Find the share of Si replaced by Bi for which the mean nearest-neighbour distance of Si (Pm-3m) is 3.250 Å, to within 0.020 Å. The mean nearest-neighbour distance comes from r2SCAN calculations in GPAW. The available settings are 0, 25, 62.5, 87.5 and 100 %. There are no runs at any other setting.

We start at 87.5 %. That gives 3.190 Å. 62.5 % next, since the result is too low and a single run shows no direction. It gives 3.029 Å. On a straight line through the last two results, the target sits at about 97 %. At 100 %, the nearest setting, we get 3.251 Å. That is within the tolerance, so the search stops here.

Here are all the runs from above, in the order they were done.

| share replaced (%) | mean nearest-neighbour distance (Å) |
|---|---|
| 87.5 | 3.190 |
| 62.5 | 3.029 |
| 100 | 3.251 |